Which of 11 crystals that contain mercury has a maximum zone-centre phonon frequency without LO shift of 250.76 cm⁻¹, within 6.00 cm⁻¹, is settled here by calculating the candidates one after another with PET-MAD-S 1.6+D3(BJ) in UPET 0.3.1.

The mean atomic mass is already known for every candidate and is listed below.

```
candidate           mean atomic mass (u)
Cs2HgTe2 (Pbam)                    144.3
CdHgI4 (P-4m2)                     136.8
Hg2TeS (P3m1)                      140.2
Zn2CdHgS4 (R3m)                     71.5
Hg4Se3S (Pm)                       133.9
Cd3Hg2Se2S3 (R3m)                   99.3
Mg4HgTe5 (Imm2)                     93.6
Hg5PbSe3S3 (Cm)                    128.6
Zn4Hg4Te5S3 (P3m1)                 112.4
NaHgSb (P6_3/mmc)                  115.1
CdHg4TeSe4 (Imm2)                  135.8
```

Earlier results for crystals that contain mercury show that those with a higher mean atomic mass mostly have a lower maximum zone-centre phonon frequency without LO shift. This guides the choice among the candidates.

1. The first candidate is Zn4Hg4Te5S3, with a maximum zone-centre phonon frequency without LO shift of 320.18 cm⁻¹.
2. Next comes CdHgI4, chosen for its higher mean atomic mass of 136.8 u because the last result was too high, and it yields 162.73 cm⁻¹.
3. According to a linear estimate from the last two results, the target lies at a mean atomic mass of about 123.2 u. Among those left, Hg5PbSe3S3 is nearest (128.6 u) and gives 285.23 cm⁻¹.
4. Linear estimation from the last two results gives a mean atomic mass of about 130.9 u. Of the remaining crystals, Hg4Se3S, at 133.9 u, lies nearest, and it yields 249.31 cm⁻¹.

Since the result is close enough to the target of 250.76 cm⁻¹, this is the crystal sought, found after four runs.